Calculations with PBE+D3(BJ) in VASP determine at which biaxial strain in the (0001) plane the volume per atom of ZrHfSnS6 (P3m1) reaches 22.427 Å³ within 0.040 Å³. Calculations are available only at 0, +0.75, +1.5 and +2.25 %.

A first run at 0 % gives 21.936 Å³. The result is too low. It is known that stretching a crystal usually gives it more volume, which points to +0.75 %. The run at +0.75 % gives 22.182 Å³.

A straight line through the last two runs reaches the target at about +1.50 %. The nearest available setting, +1.5 %, gives 22.423 Å³. This is within tolerance of the target, and the search ends.